The aim is to find the biaxial strain in the (001) plane at which the minimum direct gap of HfTiO4 (I-4m2) reaches 2.44 eV, within 0.01 eV. This is determined by calculations with LDA in VASP. Calculations are available only at the following settings: 0, +0.8, +1.6 and +2.4 %.

An initial calculation at 0 % yields 2.50 eV.
With the first run placed at the limit of the range and its value above the target, the choice of direction is fixed. The workflow proceeds to +1.6 %, for which the result is 2.44 eV.
As this lies within the tolerance, the search terminates here.